# Share of S replaced by Te required for a given formation energy of ZrTaS4 (P2/m)

Calculations with PBE+D3(BJ) in GPAW 26.7.0 determine which share of S replaced by Te brings the formation energy of ZrTaS4 (P2/m) to -1.18 eV/atom, within 0.04 eV/atom. Only the settings 0, 25, 50, 75 and 100 % are accessible to the calculations.

At 0 %, the first calculation yields -1.41 eV/atom.

The first run used the outermost setting and gave a value that is too low. Only settings on one side remain, so the next run uses 25 %. It gives -1.20 eV/atom. With this result inside the tolerance of the target, the search is complete.